Among 10 crystals that contain tungsten, the one with a transverse speed of sound of 2.33 km/s, within 0.06 km/s, is sought. The transverse speed of sound is calculated for one candidate at a time, with PET-MAD-S 1.6 in UPET 0.3.1. The candidates are listed below, with their known mean atomic mass.

| candidate | mean atomic mass (u) |
|---|---|
| Ti3WN4 (P-3m1) | 48 |
| PtWGe2 (Heusler) | 131 |
| AlW2Mo (Imm2) | 123 |
| TiWBi2O8 (C2) | 65 |
| TiWSi4 (Amm2) | 57 |
| TiW2MoGe8 (Pm) | 91 |
| Nb2W3 (I4/mmm) | 147 |
| HfCu2WO6 (R-3) | 59 |
| Ta2WMo3 (Amm2) | 139 |
| Ta5W3 (P2/m) | 182 |

Among crystals that contain tungsten, a higher mean atomic mass has mostly been found together with a lower transverse speed of sound. The choice of candidates is guided by this.

1. The first choice is TiW2MoGe8, with a result of 3.25 km/s.
2. The value is too high. The next candidate, Ta2WMo3, has a higher mean atomic mass (139 u). For it, 2.47 km/s is obtained.
3. A straight line through the last two results puts the target at a mean atomic mass of about 148 u. Of the crystals left, Nb2W3 comes nearest, with 147 u. It gives 2.31 km/s.

With this crystal, the search is complete after three runs.